The question here is at which share of As replaced by P the lattice parameter a of Ga7Sb3As4 (R3) reaches 10.9372 Å, within 0.0100 Å. We answer it with PBEsol calculations in CP2K. The available settings are limited to 0, 25, 50 and 75 %.

The first run, at 50 %, gives 10.8929 Å. Since the value is too low and one run shows no direction, we add a run at 25 %. It comes out at 10.9653 Å. Between the neighbouring settings 25 % and 50 %, the results bracket the target of 10.9372 Å, but neither lies within the tolerance. So no available setting works here. The nearest is 25 %, giving 10.9653 Å, and a straight line between the two results suggests the target would be met at about 35 %.